We want the biaxial strain in its plane at which HfPtSe3S (single layer) has a band gap of 0.64 eV, give or take 0.01 eV. I used PBEsol in GPAW 26.7.0 to find it. I can only run it at 0, +1, +2 and +3 %.

I started at 0 %. That gives 0.57 eV.

Since the first run already used a setting at the end of the range, there was nowhere to go but back. Its value had been too low. I moved to +2 %. That run gives 0.70 eV.

From the last two runs, a linear estimate gives about +1.1 %. The closest available choice is +1 %. The result there is 0.64 eV.

This is close enough to 0.64 eV. The search ends after three runs.

Below are all the runs I just described, in the order they were made.

```
strain (%)  band gap (eV)
0                    0.57
2                    0.70
1                    0.64
```